The aim of this part was to find the biaxial strain in the (110) plane at which the volume per atom of CuPd (CsCl type) reached 12.98 Å³, within 0.03 Å³. To answer this, calculations were run with PBEsol in VASP. Runs were possible only at the settings -1.5, 0, +1.5 and +3 %, so the calculations were limited to these values.

A first run was made at +3 %. It gave 13.42 Å³. At this point the value was too high. From physics, stretching a crystal usually gives it more volume. Following this, 0 % was run next and gave 13.00 Å³. This was within the tolerance of the target, so the search ended.